Searching among crystals that contain silicon for a chosen band gap

This section searches 12 crystals that contain silicon for one with a band gap of 0.843 eV, to within 0.200 eV. Candidates are calculated one at a time with PBE in CP2K. The geometries were taken from an earlier relaxation with r2SCAN. Each candidate's mean atomic mass is known from the outset and is listed below.

```
candidate    structure  mean atomic mass (u)
CdSiO3              Cm                    38
ZrNbSiGe          Pmm2                    71
Si2GeO6           C2/c                    25
HfTi2NbSi4        Pmmm                    60
Al2SiO5           Cmcm                    20
PdPt3Si2Ge2         Pm                   112
MgSiO3             R3c                    20
ZnSiO3              Cm                    28
HfSiC2            P3m1                    58
ZrHfSiGe          Pmm2                    93
SiGeO4          I4_1md                    27
SiGeSnS6            Cc                    46
```

Among crystals that contain silicon, earlier results show that those with a higher mean atomic mass mostly have a smaller band gap. This trend guided the choice of candidates.

1. For ZrHfSiGe, the first candidate, the band gap is 0.000 eV.
2. Since the result lies below the target, the next candidate should have a lower mean atomic mass. This is ZrNbSiGe, with 71 u, and its calculation gives 0.000 eV.
3. As this is below the target, the next candidate is HfTi2NbSi4, whose mean atomic mass of 60 u is lower. Its calculation yields 0.000 eV.
4. The value falls short of the target, and the search therefore moves to a lower mean atomic mass. For SiGeSnS6, with a mean atomic mass of 46 u, the result is 1.783 eV.
5. A straight line through the last two results puts the target at a mean atomic mass of about 53 u. Of the remaining candidates, HfSiC2 comes nearest, with 58 u, and it gives 1.018 eV.

This crystal therefore meets the target of 0.843 eV, and no further candidates need to be examined.